### Tuning the volume per atom of WMoO6 (I4/mmm) by pressure

Calculations with PBEsol in VASP 6.6.1 are used to find the pressure that gives WMoO6 (I4/mmm) a volume per atom of 13.45 Å³, with a tolerance of 0.02 Å³. Runs are available at 0, 2.5, 5 and 7.5 GPa and at no intermediate or further settings.

A first run at 0 GPa results in 13.73 Å³.
The result so far is too high. Since pressure lowers the volume per atom, the next run used 5 GPa, which gave 13.44 Å³.
This meets the target within the tolerance. The search stops here, with two runs made in total.